The aim here is to find the biaxial strain in the (001) plane at which IrRu (P4/mmm) attains a maximum zone-centre phonon frequency without LO shift of 128.31 cm⁻¹, to within 0.70 cm⁻¹. The answer comes from calculations with MACE-MPA-0, run in MACE 0.3.16. Calculations are available only at the following settings: 0, +0.75, +1.5 and +2.25 %.

A first calculation at 0 % yields 139.02 cm⁻¹.

Since the first run already used an extreme setting and its result came out too high, there was no choice about the direction of the next step. That step was +1.5 %, with a result of 128.69 cm⁻¹.

The value is acceptably close to 128.31 cm⁻¹, and no further runs are required.